In this exercise we look for the biaxial strain in the (0001) plane at which Al2InN3 (P3m1) has a maximum zone-centre phonon frequency without LO shift of 810.4 cm⁻¹, within 2.0 cm⁻¹. The calculations are done with PBEsol in VASP. Runs are available only at -4.5, -3, -1.5 and 0 %, and no intermediate settings may be used.

Starting at 0 %, we find 779.1 cm⁻¹.

The first run sat at the very edge of the available settings, and its value came out too low. That leaves only one direction in which to move, so the next run uses -3 %. The result is 811.3 cm⁻¹.

The result is within the tolerance of the target, so we stop here, having made two runs.